### Search among films with (001) faces for a specified ionisation energy

Among 14 films with (001) faces, a crystal with an ionisation energy of 4.64 eV (tolerance 0.10 eV) is sought. Candidates are calculated one after the other with PBE using Quantum ESPRESSO 7.5.

The mean nearest-neighbour distance of each candidate is known from earlier calculations and is listed in the following table.

| candidate | crystal structure | film | mean nearest-neighbour distance (Å) |
|---|---|---|---|
| TaAlO4(001) | C2/m | 6.2 Å | 1.8742 |
| K3BrCl2(001) | Immm | 20.7 Å | 3.1720 |
| WSBr(001) | F-43m | 15.1 Å | 2.4916 |
| SrO(001) | – | 13 Å, Sr at the surface | 2.5337 |
| ScAlO3(001) | C2/m | 12.8 Å | 1.9294 |
| GeO2(001) | Pbcn | 7.3 Å | 1.7992 |
| AgCl(001) | rock salt | 5.6 Å | 2.7400 |
| BiAsO4(001) | I4_1/a | 8.9 Å | 1.8531 |
| Sc4InN5(001) | I4/m | 4.5 Å | 2.1651 |
| K2SnTe3(001) | Cmce | 8.8 Å | 3.0229 |
| HfO2(001) | rutile | 4.8 Å | 2.0059 |
| TaNO(001) | C2/m | 6.4 Å | 1.9408 |
| LaNbO4(001) | I4_1/a | 5.9 Å | 1.9515 |
| NaBiO2(001) | C2/c | 7.2 Å | 2.2154 |

For films with (001) faces, a lower ionisation energy has mostly been found together with a larger mean nearest-neighbour distance in earlier results, and candidates are chosen on this basis. For TaNO(001), the first candidate, an ionisation energy of 6.00 eV is calculated. Too high a value calls for a larger mean nearest-neighbour distance, and WSBr(001), with 2.4916 Å, is calculated next, yielding 4.57 eV. The crystal looked for is thus identified, its result matching the target of 4.64 eV.